Selecting among crystals of space group Pmm2 by Young's modulus

The question to be answered is which of 11 crystals of space group Pmm2 has a Young's modulus of 363 GPa, within 5 GPa. The Young's modulus is calculated for one candidate at a time with SevenNet-l3i5 in SevenNet 0.13.0. For each candidate, the volume per atom has been calculated previously. These values are collected in the table.

| candidate | volume per atom (Å³) |
|---|---|
| MnFe2Ni7Pd2 | 11.99 |
| HfTi2Pb3O9 | 13.93 |
| TiNbN2 | 10.55 |
| MnCoPd3Pt3 | 14.98 |
| GaAg6Sb | 18.90 |
| ZrTiW2Si4 | 15.90 |
| Co3RhRu4 | 12.93 |
| PtIrW2 | 15.38 |
| MnFe2Ni5Pd4 | 12.66 |
| MnCoCu3Pd3 | 13.65 |
| Li2TaNbO6 | 12.94 |

The selection is guided by earlier results for crystals of space group Pmm2, in which a larger volume per atom mostly accompanies a lower Young's modulus.

The first candidate chosen is Co3RhRu4. Its Young's modulus is calculated as 202 GPa.

A value below the target calls for a crystal with a smaller volume per atom. The choice falls on TiNbN2 (10.55 Å³), which yields 364 GPa.

The search is concluded here, as this crystal gives the required value.